Target maximum zone-centre phonon frequency without LO shift in crystals that contain indium: a candidate search

The question is which of 14 crystals that contain indium has a maximum zone-centre phonon frequency without LO shift of 137.52 cm⁻¹, within 20.00 cm⁻¹. The maximum zone-centre phonon frequency without LO shift is calculated for one candidate at a time with PBEsol in the unnamed code.

Values of mean atomic mass are known in advance for all candidates and are shown below.

| candidate | structure | mean atomic mass (u) |
|---|---|---|
| Ti6AlInC2 | P4/mmm | 45.30 |
| Ga2In2As3N | Pm | 75.98 |
| In6As5P | P3m1 | 91.21 |
| In3Sb2As | Imm2 | 110.48 |
| In2CuAu3 | P4mm | 147.35 |
| InAg2Ge | P4/mmm | 100.80 |
| Al3In5As4P4 | Cm | 67.41 |
| InAgHg2Te4 | I-42m | 141.78 |
| In2Cu2SeS3 | C2 | 66.49 |
| In5CuSe8 | F-43m | 90.67 |
| InAu2Pd | I-4m2 | 153.79 |
| In5Ag | P4/mmm | 113.66 |
| Sc2InN3 | P4/mmm | 41.13 |
| GaInAu2S4 | I-4 | 88.34 |

Earlier results for crystals that contain indium indicate that those with a higher mean atomic mass mostly have a lower maximum zone-centre phonon frequency without LO shift, and the choice was guided by this. Starting with In2Cu2SeS3, a value of 310.94 cm⁻¹ is found. The value is too high. A candidate with a higher mean atomic mass, InAg2Ge at 100.80 u, was calculated next and yields 148.72 cm⁻¹. This is therefore the crystal that was being looked for, with the target of 137.52 cm⁻¹ met within tolerance.